Which of 9 crystals of three elements has a minimum direct gap of 1.19 eV, to within 0.20 eV? To answer this, the minimum direct gap is calculated with mBJ in VASP 6.6.1 for one candidate at a time. The geometries were not optimised in this step, having previously been relaxed with r2SCAN.

The following table lists the candidates together with their known mean atomic mass.

```
candidate,structure,mean atomic mass (u)
LuAlO3,Imma,49.99
Zn2SiO4,I-42d,31.83
Zn6Te5O,P31m,87.19
HfPbO3,P6_3/mmc,86.74
NiSnO3,R3c,45.08
Cd8SeS7,P2/m,75.17
YScO3,R3c,36.37
LaAlO3,P3m1,42.78
LuGaO3,P6_3/mmc,58.54
```

Previous results for crystals of three elements indicate that the minimum direct gap is mostly smaller where the mean atomic mass is higher. This relation informs the selection.

HfPbO3 is calculated first and gives 4.13 eV.

The result lies above the target. A candidate with a higher mean atomic mass is therefore selected, namely Zn6Te5O, at 87.19 u, and its calculation yields 1.12 eV.

Accordingly, this is the crystal that was looked for, and no further candidates need be examined.